At what pressure does LiAgSi2B2 (P-3m1) reach a lattice parameter a of 3.3556 Å, to within 0.0010 Å? I run MACE-MPA-0 calculations in MACE to answer that. I can run the calculations at 0, 1.5, 3, 4.5 and 6 GPa and at no other settings.

The first run, at 6 GPa, gives 3.3434 Å. The value so far is too low. Since pressure usually shortens the lattice parameters, I move to 3 GPa, which gives 3.3558 Å. This lies within the tolerance, so I stop the search. Interpolating between the runs, exactly 3.3556 Å would come at about 3.05 GPa.